**AlInTeSe (P3m1): finding the right biaxial strain in the (0001) plane for a target mean nearest-neighbour distance**

We want the mean nearest-neighbour distance of AlInTeSe (P3m1) at 2.6170 Å, within 0.0009 Å, and need the biaxial strain in the (0001) plane that gets us there. Method: LDA, program: CP2K 2026.2. The available settings are limited to -0.8, 0, +0.8 and +1.6 %, and the answer must be sought among these.

Starting point 0 %, result 2.6229 Å. -0.8 % is the next setting to try, since the current value is too high and stretching a crystal usually moves its atoms apart. It comes out at 2.6166 Å. Close enough to 2.6170 Å, so we're done.